# Determining the pressure needed for a given density of states near the Fermi level of Si3C (R3m)

This section shows how the pressure needed for a density of states near the Fermi level of 0.328 states/eV per atom in Si3C (R3m) can be found by calculation. We accept a deviation of 0.007 states/eV per atom and use PBE in the unnamed plane-wave code. The calculations can be carried out only at the following settings: 0, 5, 10, 15 and 20 GPa.

Our starting point is 0 GPa, which gives 0.189 states/eV per atom. With the first run at an end of the range and its result too low, the remaining candidates lie on one side. 10 GPa is run next and gives 0.232 states/eV per atom. The direction was correct, but the target has not yet been reached. Continuing to 15 GPa, we obtain 0.238 states/eV per atom. The last step went in the right direction but not far enough, so we go further, to 20 GPa. This gives 0.331 states/eV per atom. Since this value is close enough to the target of 0.328 states/eV per atom, the search is complete. It took four runs. Interpolation between the runs places the exact value of 0.328 states/eV per atom at about 19.84 GPa.

The table below lists all the runs described above, in the order in which they were carried out.

| pressure (GPa) | DOS within 0.2 eV of the Fermi level (states/eV per atom) |
|---|---|
| 0 | 0.189 |
| 10 | 0.232 |
| 15 | 0.238 |
| 20 | 0.331 |